# Screening of crystals that contain tungsten for a given longitudinal speed of sound

Calculations with PBEsol in the unnamed code are used to find which of 12 crystals that contain tungsten has a longitudinal speed of sound of 6.34 km/s to within 0.05 km/s, treating one candidate at a time. The table below gives the known mean atomic mass of every candidate.

\begin{tabular}{lr}
\hline
candidate & mean atomic mass (u) \\
\hline
W2N (P-31m) & 127 \\
VCo2WSi2 (Pmc2\_1) & 68 \\
WMo3N4 (P6\_3mc) & 66 \\
TaW2N3 (P-6m2) & 98 \\
WMoGeC (P3m1) & 91 \\
Al5CuRuW (P4/mmm) & 60 \\
TaWMoN3 (R3) & 84 \\
TaW2CN2 (P-6m2) & 98 \\
TiRuWC (P-6m2) & 86 \\
Nb2W3 (I4/mmm) & 147 \\
VWCS (R3m) & 70 \\
TaWSi4 (C2/m) & 80 \\
\hline
\end{tabular}

Among crystals that contain tungsten, earlier results indicate that a higher mean atomic mass mostly goes with a lower longitudinal speed of sound. The search uses this as a guide.

1. The search starts with Nb2W3, for which the calculation gives 5.18 km/s.
2. As the value is too low, a candidate with a lower mean atomic mass is selected, namely TaW2N3, with 98 u. Its result is 6.37 km/s.

This crystal is therefore the one sought, and the search ends here.